My aim was to find the pressure for which the linear thermal expansion coefficient at 300 K of BP (wurtzite) comes to 1.91 ×10⁻⁶/K with an accuracy of 0.09 ×10⁻⁶/K. I did this with PBEsol in Quantum ESPRESSO 7.5. Runs were possible only at 0, 4, 8 and 16 GPa, so I had to choose from these values.

My first run, at 0 GPa, gave 2.79 ×10⁻⁶/K. The starting setting was already at the limit of the range, and the value was too high, so only one direction was left to search. The run with 8 GPa gave 2.13 ×10⁻⁶/K. I had moved in the right direction but was still short of the target, so my next run was at 16 GPa, further along. The result was 1.66 ×10⁻⁶/K. So the search ended here. The settings 8 GPa and 16 GPa are next to each other, and their results bracket 1.91 ×10⁻⁶/K without either being close enough. I report 8 GPa as the closest, with 2.13 ×10⁻⁶/K. Drawing a straight line between the two results, I estimate that the target would be reached at about 11.7 GPa.